Share of Sr replaced by Pb as a control on the band gap of SrTe (rock salt)

Using PBEsol in Quantum ESPRESSO 7.5, we look for the share of Sr replaced by Pb that brings the band gap of SrTe (rock salt) to 1.506 eV, allowing a tolerance of 0.050 eV. It should be kept in mind that the calculations were restricted to 0, 25, 50, 75 and 100 %.

The first run, at 75 %, gives 0.762 eV. As the result is too low and the direction of change is not yet known, a second calculation at 100 % follows, giving 0.611 eV. Since the value moved in the wrong direction, we turn to 50 %, on the opposite side, which gives 1.028 eV. The last step went in the right direction but not far enough, so the next run goes further, to 25 %. It gives 1.287 eV. Fitting a straight line to the last two results gives an estimate of about 4 %. The nearest available choice is 0 %, where the calculation returns 1.527 eV. The value falls within the tolerance, and the search stops here, having used five runs.